## Screening crystals of four elements for a given effective electron mass

The aim is to find, among 9 crystals of four elements, a crystal whose effective electron mass is 0.68 mₑ within 0.05 mₑ. Each candidate is calculated in turn with r2SCAN in GPAW. Earlier calculations give the band gap of each candidate, as listed below.

| candidate | band gap (eV) |
|---|---|
| Zr2HfTiO8 (P2) | 3.44 |
| NaLaPb2O6 (I-42m) | 0.44 |
| Al4SbAsP2 (P-42m) | 0.95 |
| Ti2SiGeO8 (Imm2) | 1.93 |
| MgWPb2O6 (Fm-3m) | 2.80 |
| ZrTiGe2O6 (Pmm2) | 1.83 |
| LaYIn2O6 (P3m1) | 1.99 |
| AlGa5In2As8 (Cm) | 0.75 |
| K2LiVS4 (Fddd) | 1.81 |

The choice rests on earlier results for crystals of four elements, in which a larger band gap mostly comes with a larger effective electron mass.

The first calculation, for K2LiVS4, gives 1.71 mₑ. The result is too high. Next is NaLaPb2O6, whose band gap is smaller at 0.44 eV, and it gives 0.22 mₑ. By a straight line through the last two results, the target lies at a band gap of roughly 0.86 eV. Next is Al4SbAsP2 (0.95 eV), with a result of 0.24 mₑ. No untried candidate has a band gap between 0.95 eV and 1.81 eV, which is where the results so far and the search rule put the wanted crystal. The search therefore stops. Its closest result was 0.24 mₑ, for Al4SbAsP2.